The question here is at which pressure the maximum zone-centre phonon frequency without LO shift of AlNi3 (Fm-3m) reaches 351.1 cm⁻¹, within 2.0 cm⁻¹. We answer it with PBEsol calculations in VASP. Keep in mind that runs are possible only at 0, 3, 6 and 12 GPa, and at no other setting.

The first run is at 0 GPa, and it gives 334.5 cm⁻¹. Starting at the edge of the available settings gave a value below what we want. Nothing lies past that edge, so the search can only continue inward, with 3 GPa. That run gives 343.4 cm⁻¹.

From the last two runs, a linear estimate says about 5.6 GPa. We go to 6 GPa, as close as we can get, and the result is 351.6 cm⁻¹. This is close enough to 351.1 cm⁻¹, and we can stop after three runs.